For Mo (diamond), the pressure depends on the volume per atom. Runs with revPBE in the unnamed plane-wave code find the volume per atom that gives 17.2 GPa, within 1.0 GPa. The available settings are 20.562, 21.496, 22.431 and 25.235 Å³. No other setting can be run.

First run at 21.496 Å³. Result: 10.0 GPa. The value so far is too low. Since a smaller volume means a higher pressure, the next setting is 20.562 Å³. It gives 16.8 GPa. The target 17.2 GPa is met within the tolerance. The search ends here.